Finding the pressure that gives SnPbB12 (P4/mmm) a set volume per atom

For SnPbB12 (P4/mmm), the pressure that gives a volume per atom of 10.0 Å³, within 0.1 Å³, is sought with PBE calculations in VASP. Only the settings 0, 3, 6 and 12 GPa are available for runs.

Run one: 0 GPa, with 10.7 Å³.

It is known that pressure lowers the volume per atom. With the current value too high, the next setting is 3 GPa, giving 10.5 Å³.

A linear estimate from the last two runs puts the target near 10.5 GPa. The closest setting, 12 GPa, yields 10.0 Å³.

That meets the target of 10.0 Å³ within tolerance. The search stops here, after three runs.